Our aim is a minimum direct gap of 1.07 eV for HgCdTe2 (P3m1), within 0.05 eV, by choosing the thickness of a film with (11-20) faces. We find the right setting through PBE calculations done with Quantum ESPRESSO 7.5. Only the following settings can be computed: 4.7, 7, 9.4 and 11.7 Å.

At 7 Å, the first calculation yields 1.34 eV. The value is above the target. With only one run we cannot yet tell the direction, so we try 4.7 Å next, which gives 1.84 eV. The last step went the wrong way, so we try 11.7 Å, on the other side. This gives 0.86 eV. The results at 7 Å and 11.7 Å bracket the target. A run at 9.4 Å, in between, gives 1.09 eV. Since this falls within the tolerance, the search ends after four runs.